The task is to find the volume per atom at which Na (Pm-3m) has a pressure of 0.9 GPa. A deviation of 0.1 GPa is allowed. Each run is a calculation with RPBE, done in the unnamed code. The allowed settings are 37.375, 39.074, 40.773, 42.471, 44.17 and 47.568 Å³. We cannot run a calculation at any other setting.

Start with 47.568 Å³. The calculation returns −0.5 GPa. The value so far is too low. We know that a smaller volume means a higher pressure. So the next setting is 44.17 Å³, on the side this points to. It gives −0.2 GPa. The last step went the right way, but not far enough. So the next run is at 42.471 Å³, further on. It gives 0.0 GPa. The last two runs define a straight line. On it, the target lies at roughly 34.8 Å³. The closest setting we can use is 37.375 Å³, which gives 0.9 GPa. This value is close enough to the target of 0.9 GPa. The search stops here.